# Search over biaxial strain in the (010) plane for a prescribed in-plane stress in Mn2FeNi12Pt (Pmmm)

Calculations with PBEsol in VASP were used to find the biaxial strain in the (010) plane that brings the in-plane stress of Mn2FeNi12Pt (Pmmm) to 2.206 GPa within 0.500 GPa. Calculations are available only at -2, -1, +1 and +2 %.

The first run, at -2 %, gives -6.098 GPa.

The value obtained so far is too low, and more stretching needs more tensile stress. The search therefore moved to +1 %, where the result is 2.324 GPa.

This value lies within the tolerance of the target, and the search stops here.

Interpolation between the runs places exactly 2.206 GPa at about +0.96 %.